## Finding a target formation energy among crystals that contain lanthanum

It is to be determined which of 8 crystals that contain lanthanum reaches a formation energy of -2.64 eV/atom, with a tolerance of 0.10 eV/atom. The calculations are run one candidate at a time in SevenNet, with SevenNet-l3i5. The volume per atom of each candidate, known from earlier calculations, is listed in the table below.

| candidate | volume per atom (Å³) |
|---|---|
| La6ZnInC2 (P4/mmm) | 28.7 |
| LaLuAl2O6 (P4/mmm) | 10.5 |
| BaLaRu2O6 (Fm-3m) | 13.1 |
| LaNi5 (P6/mmm) | 14.2 |
| La2BiN (P4/nmm) | 27.9 |
| La2ScAlO6 (P4/mmm) | 12.3 |
| LaAl2SbO6 (I-42m) | 10.9 |
| LaAgO3 (cubic perovskite) | 13.9 |

The candidates were chosen with the help of a trend seen in earlier results for crystals that contain lanthanum: where the volume per atom is larger, the formation energy is mostly higher as well. A first calculation for La2BiN yields -1.29 eV/atom. Too high a value is found, so the search moves to a smaller volume per atom. For LaNi5, with 14.2 Å³, -0.31 eV/atom is obtained. The rule of thumb is not followed by LaNi5, whose result lies further from the target. Other factors than the volume per atom must play a part, and the search is continued. With the result above the target, LaAl2SbO6 is calculated next, as its volume per atom of 10.9 Å³ is smaller. This yields -2.61 eV/atom. Since the result lies within the tolerance of the target, the search among the crystals is ended here, after three runs.